We search for the biaxial strain in the (001) plane that brings the band gap of YScSi2O7 (C2) to 4.68 eV within 0.01 eV, using PBE in VASP 6.6.1. Runs are available at -2, -1, 0, +1 and +2 % and at no other setting.

We start at 0 % and obtain 4.61 eV.
Too low so far. Lacking a direction from a single run, we calculate at +2 % and obtain 4.47 eV.
The last two runs define a straight line that hits the target at about −1.0 %. We calculate at the nearest available setting, −1 %, which gives 4.65 eV.
The value moves toward the target without reaching it, so the next run goes further, to −2 %, and yields 4.68 eV.
The value is close enough to the target, so the search concludes after four runs.